## Search over share of Sn replaced by In for a given density of states near the Fermi level of SiSn2Pb (Pmm2)

The question addressed here is at which share of Sn replaced by In the density of states near the Fermi level of SiSn2Pb (Pmm2) comes to 0.267 states/eV per atom, allowing a deviation of 0.004 states/eV per atom. Calculations with PBE, run in Quantum ESPRESSO 7.5, are used to answer it. Because runs are possible only at 0, 6.25, 12.5 and 25 %, any setting outside this list lies beyond what the data set can address.

Starting at 12.5 %, the value obtained is 0.251 states/eV per atom.

Being too low, this first value calls for a second run to find the direction. At 0 % the result is 0.175 states/eV per atom.

The result moved in the wrong direction, so the next calculation is placed on the opposite side, at 25 %. It gives 0.264 states/eV per atom.

As this lies within the tolerance of the target, the search ended at this point.